The aim is to find the share of Al replaced by Sc that brings the lattice parameter a of Al3GaO6 (R3) to 5.1122 Å within 0.0200 Å, using PBEsol calculations performed in Quantum ESPRESSO. The available runs are restricted to the settings 0, 33.3, 66.7 and 100 %.

A first calculation at 0 % gives 4.8351 Å.
Because the initial run was made at the extreme setting and its value was too low, the search could continue in one direction only. At 33.3 % the value is 4.9855 Å.
A straight line through the last two runs reaches the target at about 61 %. The nearest available setting is 66.7 %, which gives 5.1172 Å.
This meets the target within the tolerance, and the search is concluded.